The task is to find, among 13 films with (010) faces, a crystal with an ionisation energy of 5.107 eV, within 0.070 eV. We calculate the ionisation energy for one candidate after another, with PBEsol in GPAW 26.7.0. Earlier calculations provide the band gap of every candidate, which we collect here.

| candidate | crystal structure | film | band gap (eV) |
|---|---|---|---|
| Ge3Sn3Te3SeS2(010) | Cm | 12.4 Å | 0.650 |
| SiSn(010) | Amm2 | 16.9 Å, H-capped | 0.702 |
| Si2Ge3C(010) | Cm | 7.2 Å | 0.159 |
| CaF2(010) | Pnma | 8.9 Å | 6.585 |
| MgCd2HgSe4(010) | Cm | 8.6 Å | 1.407 |
| YSc2In2N5(010) | Immm | 7.0 Å | 0.781 |
| AlH3(010) | Pnnm | 11.0 Å | 2.743 |
| Al3InBi3As(010) | Cm | 4.4 Å | 1.236 |
| Al5InAs3P3(010) | Cm | 12.0 Å | 0.995 |
| GaIn2P3(010) | Imm2 | 18.2 Å | 1.070 |
| Ca2Ge2Te3Se3(010) | Cm | 4.8 Å | 1.255 |
| PdSeS(010) | P2_12_12_1 | 5.8 Å | 0.733 |
| In6AsP5(010) | Cm | 6.3 Å | 0.423 |

For films with (010) faces, earlier results suggest a simple trend: the band gap and the ionisation energy tend to rise together, so a larger band gap mostly means a higher ionisation energy. We let this trend guide the search.

1. The calculation for PdSeS(010) comes first and gives 5.385 eV.
2. This is too high, so we turn to a crystal with a smaller band gap: Si2Ge3C(010), whose band gap is 0.159 eV. It gives 4.809 eV.
3. From a linear estimate based on the last two runs, the target should lie at a band gap near 0.456 eV. The closest candidate left is In6AsP5(010), with 0.423 eV. Its result is 5.114 eV.

In6AsP5(010) meets the target with 5.114 eV, against 5.107 eV, after three runs.